Finding a crystal with a set Young's modulus among crystals that contain tantalum

The question is which of 12 crystals that contain tantalum has a Young's modulus of 153 GPa, within 10 GPa. The Young's modulus is calculated with PET-OMat-S in UPET 0.3.1, one candidate at a time.

Input data: the formation energy of each candidate, from earlier calculations.

```
candidate     structure  formation energy (eV/atom)
TaC         zinc blende                       -0.11
HfTa2C3           P-3m1                       -0.80
Ta6GeSn            Pm-3                       -0.09
Ta6PdPt          P4/mmm                       -0.20
HfTaB4             Immm                       -0.85
TaAlRu2         Heusler                       -0.72
Zr3Ta3Ga4          Amm2                       -0.35
Ta3Nb3C2N4           C2                       -0.84
TiTa3Nb2C3           Cm                       -0.60
Hf3TaSi8           C222                       -0.47
Ta3AlNi8            R3m                       -0.28
TiTa2Nb3C6           Pm                       -0.65
```

For crystals that contain tantalum, earlier results link the formation energy to the Young's modulus. A higher formation energy mostly means a lower Young's modulus. Candidates are chosen accordingly. Ta6GeSn is calculated first. It gives 138 GPa. Since the value is too low, TaC follows. Its formation energy of -0.11 eV/atom is lower. The calculation gives 160 GPa. The condition is fulfilled by this crystal. No further candidates are examined.